The goal is a crystal with a density of 6.773 g/cm³, within 0.300 g/cm³. The candidates are 10 crystals of space group R-3m. We compute them one after another with PBE+D3(BJ) in VASP 6.6.1. We list the candidates together with their known mean atomic masses.

| candidate | mean atomic mass (u) |
|---|---|
| S | 32 |
| B | 11 |
| Nb | 93 |
| PtS2 | 86 |
| TiTe2 | 101 |
| CdF2 | 50 |
| Bi | 209 |
| WSe2 | 114 |
| Sn2SeO | 83 |
| SnO2 | 50 |

Among crystals of space group R-3m, those with a higher mean atomic mass mostly have a higher density, according to earlier results. The search uses this trend. We start with WSe2, which gives 9.687 g/cm³. Since the value is above the target, we try CdF2, with a lower mean atomic mass of 50 u. This gives 6.231 g/cm³. The result is too low. We therefore pick a crystal with a higher mean atomic mass: Sn2SeO, at 83 u. It gives 6.620 g/cm³. The target, 6.773 g/cm³, is thus met by this crystal. In total the search took three runs.